Goal: find the share of Ge replaced by Ga at which the lattice parameter b of NiPdGe2 (P2_1/m) reaches 3.47 Å, within 0.01 Å. Calculated with PBEsol in the unnamed plane-wave code. We can compute at 0, 6.25, 12.5 and 25 % and at no other settings.

Initial setting 12.5 %. Got 3.44 Å. Too low. Probe at 25 % to find the direction. It gives 3.36 Å. From a straight line through the last two results: about 7.8 %. Nearest setting, 6.25 %, gives 3.47 Å. Close enough to 3.47 Å. Search done after three runs.